The target is a uniaxial stress of 8.913 GPa (within 0.900 GPa) for SiSnC2 (P3m1). Calculations with PBEsol in VASP locate the required strain along [1-100] under uniaxial stress. The accessible settings are limited to -3, -1.5, +1.5 and +3 %.

A first calculation at +1.5 % returns 4.452 GPa. Because more stretching needs more tensile stress, a result that is too low points to +3 % as the next setting. This run gives 8.648 GPa. Since this matches the target of 8.913 GPa within the tolerance, no further runs are needed.